We ask at which strain along [001] under uniaxial stress the uniaxial stress of Hf2TiGeO8 (P2) reaches 1.352 GPa, within 0.200 GPa, and answer this with calculations using r2SCAN in VASP. We restrict the runs to -1.5, -0.75, +0.75 and +1.5 %, and no intermediate settings are computed.

The first run, at +1.5 %, gives 1.675 GPa. The current result is too high, and more stretching needs more tensile stress. The next run therefore uses +0.75 % and yields 0.871 GPa. The target of 1.352 GPa falls between the results for +0.75 % and +1.5 %, and no setting lies between these two. Neither result is within the tolerance. The best available choice is +1.5 %, with 1.675 GPa, while a straight line between the two results reaches the target at about +1.20 %.